# Search among crystals of space group R-3m that contain phosphorus for a crystal with a given band gap

I want to find, among 8 crystals of space group R-3m that contain phosphorus, one with a band gap of 0.901 eV, within 0.040 eV. I compute the candidates one after another with r2SCAN in GPAW. All structures used here had first been relaxed with PBE. I use the known mean atomic mass of each candidate, given in this table:

| candidate | mean atomic mass (u) |
|---|---|
| In2SbP | 96 |
| In2AsP | 84 |
| MgSiP2 | 29 |
| B6P | 14 |
| Ca2P | 37 |
| BP | 21 |
| GaP | 50 |
| InP | 73 |

Guide for the search: among crystals of space group R-3m that contain phosphorus, earlier results show that a higher mean atomic mass mostly comes with a smaller band gap.

Run 1: In2AsP, with a band gap of 0.000 eV.

The value is below the target. I move to GaP, whose mean atomic mass is lower (50 u), and obtain 1.065 eV.

With the result above the target, I go to a higher mean atomic mass and calculate InP (73 u). It gives 0.797 eV.

I stopped the search after three runs. The results and the search rule point to a mean atomic mass between 50 u and 73 u for a crystal with a value near 0.901 eV, yet no candidate I have not yet computed lies in this interval. Of the crystals computed, InP came closest, with 0.797 eV.